Here, 14 crystals of the WC type are candidates, and the task is to find one whose mean nearest-neighbour distance is 2.87 Å, within 0.03 Å. Mean nearest-neighbour distance is calculated for each in turn with LDA in VASP. For every candidate, the mean atomic mass is known in advance:

| candidate | mean atomic mass (u) |
|---|---|
| MoP | 63.5 |
| HfTe | 153.0 |
| RhW | 143.4 |
| CuIr | 127.9 |
| TiC | 29.9 |
| CoAg | 83.4 |
| BeAl | 18.0 |
| TiCo | 53.4 |
| CdS | 72.2 |
| RuMo | 98.5 |
| YSc | 66.9 |
| DyY | 125.7 |
| TiCu | 55.7 |
| CuRh | 83.2 |

For crystals of the WC type, earlier results indicate that the mean nearest-neighbour distance is mostly larger where the mean atomic mass is higher, which informs the choice of candidate.

First, CdS is calculated, giving 2.71 Å.

Too low. Next comes RuMo, whose mean atomic mass is higher at 98.5 u, and it gives 2.70 Å.

Contrary to the rule of thumb, the value for RuMo is further from the target, so more than mean atomic mass matters. The search proceeds. CuIr follows, as its mean atomic mass of 127.9 u is higher and the last result was too low. The result is 2.61 Å.

CuIr moved the result away from the target. Mean atomic mass is evidently not the only factor, and the search continues. Since the result is too low, HfTe is chosen for its higher mean atomic mass (153.0 u). It gives 2.85 Å.

This is within the tolerance of the target, so this crystal is the one sought.